### Screening crystals with the rutile structure for a given minimum direct gap

The search looks among 11 crystals with the rutile structure for one with a minimum direct gap of 3.62 eV, within 0.10 eV. Each candidate is calculated in turn with LDA in VASP 6.6.1. The following table shows the volume per atom for each candidate, taken from earlier calculations.

| candidate | volume per atom (Å³) |
|---|---|
| MgC2 | 12.2 |
| CaH2 | 14.6 |
| SiO2 | 7.7 |
| HfO2 | 12.1 |
| CeO2 | 15.1 |
| HgH2 | 13.4 |
| ZrO2 | 12.5 |
| SrH2 | 18.6 |
| MgH2 | 9.7 |
| MgF2 | 10.4 |
| TiO2 | 10.1 |

Among crystals with the rutile structure, a larger volume per atom mostly goes with a smaller minimum direct gap, according to earlier results. The search made use of this.

The search starts with SiO2. The result is 5.67 eV. This lies above the target. A larger volume per atom is needed. HfO2 has 12.1 Å³ and gives 3.87 eV. A linear estimate from the last two results gives a volume per atom of about 12.7 Å³. The closest remaining crystal is ZrO2, at 12.5 Å³. Its result is 3.59 eV. This is the crystal that was looked for. No further crystals were checked.